I want to know at which pressure the mean nearest-neighbour distance of Sb2PI (P3m1) reaches 2.8347 Å, within 0.0020 Å. I answer this with r2SCAN+D3(BJ) calculations in the unnamed plane-wave code. The available runs cover 0, 1.5, 3, 4.5 and 6 GPa and nothing in between.

The first run, at 0 GPa, gives 2.8728 Å. At this point the value was too high, and it is known that pressure usually brings the atoms closer together. Following that, I tried 3 GPa, which gave 2.8472 Å.

Drawing a straight line through the last two results puts the target at about 4.5 GPa. At 4.5 GPa, the nearest setting I can use, the result is 2.8360 Å. That is close enough, so no further runs were needed.